Searching point defects in crystals that contain tin for a target change in volume per atom

Which of 11 point defects in crystals that contain tin has a change in volume per atom of -4.8 %, within 0.1 %? The change in volume per atom is calculated for one candidate at a time with PBE+D3(BJ) in VASP 6.6.1.

Previous calculations supply the following values of distance to the site's neighbours:

| candidate | crystal structure | defect | mean distance to neighbours (Å) |
|---|---|---|---|
| ZrSnSe2S2 | P2/m | 12.5% P | 2.61 |
| Ti2Sn3Se5S5 | P3m1 | 16.7% Sb | 2.73 |
| ZrSnTeS3 | P3m1 | Al-doped, cell of 36 atoms | 2.47 |
| ZrHfSnSe6 | P3m1 | Te-doped, cell of 36 atoms | 2.87 |
| SnSe2 | P6_3mc | Bi-doped, −3% biaxial strain in the (0001) plane, cell of 24 atoms | 2.81 |
| SnO | P4/nmm | 25% H, −0.75% biaxial strain in the (001) plane | 2.30 |
| ZrHfSnS6 | P3m1 | La-doped, cell of 36 atoms | 2.76 |
| TiSnSeS3 | P3m1 | 16.7% As | 2.61 |
| SnSeS | P3m1 | Sb-doped, +0.75% biaxial strain in the (0001) plane, cell of 27 atoms | 2.95 |
| Ge2Sn | P3m1 | P-doped, cell of 24 atoms | 2.56 |
| Sn4Te2Se5S | P3m1 | 25% Bi | 3.00 |

Earlier results for point defects in crystals that contain tin show that those with a larger distance to the site's neighbours mostly have a larger change in volume per atom. This guides the choice among the candidates. The first candidate is Sb-doped SnSeS, with a change in volume per atom of -0.2 %. The last value is too high. A smaller distance to the site's neighbours points to SnO with 25% H, at 2.30 Å, which gives -4.8 %. This crystal is therefore the one sought, and the search ends after two runs.